The minimum direct gap of Bi3SbPClO4 (Cm) should come to 1.09 eV, within 0.01 eV. The question is which biaxial strain in the (001) plane achieves this, and PBE calculations in CP2K 2026.2 settle it. Runs were possible at a fixed set of values, namely -1.2, 0, +1.2 and +2.4 %.

The first run, at 0 %, gives 0.97 eV. The result lies below the target. A second run, at +2.4 %, is needed to find the direction. It yields 1.09 eV. That is within the tolerance, so the search ends here.